## Picking out one of the sheets that contain tellurium by its interlayer binding energy

The question is which of 9 sheets that contain tellurium has an interlayer binding energy of 0.59 J/m², within 0.01 J/m². The interlayer binding energy is calculated for one candidate at a time with PET-OMat-S+D3(BJ) in UPET 0.3.1. The candidates and their layer spacings, as obtained in earlier calculations, are as follows:

```
candidate                           form  layer spacing (Å)
MoTeS               parallel, Te over Mo             6.4061
WTeS                  parallel, S over W             6.4295
InSbTeSe2           parallel, Te over In             9.6587
MnBi2Te4         turned 180°, Te over Te            14.5479
Al2TeSe    turned 180°, Se over a hollow             8.2359
WTeSe         parallel, Te over a hollow             6.6489
GaTe                parallel, Te over Te             9.0617
Bi2Te3     parallel, Te over a deeper Te            10.1978
Sb2Te2Se            parallel, Se over Sb            10.0341
```

For sheets that contain tellurium, earlier results show that the interlayer binding energy is mostly lower where the layer spacing is larger, so the search follows that trend.

The first candidate is Al2TeSe, and its interlayer binding energy comes out at 0.28 J/m².

Being too low, this calls for a candidate with a layer spacing that is smaller. MoTeS, at 6.4061 Å, gives 0.59 J/m².

This is the one we were after, which ends the search after two runs.